## Adjusting share of O replaced by S to reach a target mean nearest-neighbour distance in BaTiO3 (cubic perovskite)

This entry records a search for the share of O replaced by S at which BaTiO3 (cubic perovskite) has a mean nearest-neighbour distance of 2.38 Å, to within 0.02 Å. All runs use PBEsol in the unnamed code. The accessible settings are limited to 0, 33.3, 66.7, 83.3 and 100 %, and the answer is therefore confined to these values.

At 0 %, the result was 2.15 Å. Because the first run was made at the extreme setting and its result was too low, the search can proceed in one direction only. The run at 33.3 % followed and gave 2.27 Å. According to a linear estimate based on the last two runs, the target lies at about 64 %. The nearest possible setting is 66.7 %, and it gave 2.38 Å. This result falls within the accepted tolerance around the target of 2.38 Å. No further setting was tested.